# Finding the pressure at which TaNb2VO10 (Cm) reaches a given density

At which pressure does TaNb2VO10 (Cm) have a density of 5.26 g/cm³, within 0.03 g/cm³? The calculations below, done with PBEsol in GPAW, answer this. Runs are possible only at 0, 2.5, 5 and 10 GPa.

Run one, at 0 GPa: 5.20 g/cm³.
The value so far is too low. Since pressure raises the density, the next run was 5 GPa, which gave 5.48 g/cm³.
The results at 0 GPa and 5 GPa bracket the target. At 2.5 GPa, between them, the value is 5.33 g/cm³.
Between the neighbouring settings 0 GPa and 2.5 GPa, the result crosses 5.26 g/cm³, but neither one is within the tolerance. So no available setting meets the target. The closest result is 5.20 g/cm³, from 0 GPa. Linear interpolation puts 5.26 g/cm³ at about 1.2 GPa.

The runs above, in the order they were done:

| pressure (GPa) | density (g/cm³) |
|---|---|
| 0 | 5.20 |
| 5 | 5.48 |
| 2.5 | 5.33 |